At which pressure does the mean nearest-neighbour distance of LaAs (rock salt) come to 3.0449 Å, within 0.0030 Å? This was determined from PET-OMat-S calculations in UPET. It should be kept in mind that calculations are possible at 0, 1, 2, 3 and 4 GPa and at no other settings.

Starting at 1 GPa, the result is 3.0814 Å.

The value so far is too high. Since pressure usually brings the atoms closer together, the next run uses 3 GPa, which gives 3.0528 Å.

The linear estimate based on the last two points is about 3.6 GPa. Since 4 GPa is the nearest setting that can be used, it was run next and yields 3.0399 Å.

Between the adjacent settings 3 GPa and 4 GPa, the result passes through the target of 3.0449 Å, but both values miss it by more than the tolerance. The best available setting is therefore 4 GPa, with 3.0399 Å. A linear estimate puts the crossing at about 3.6 GPa.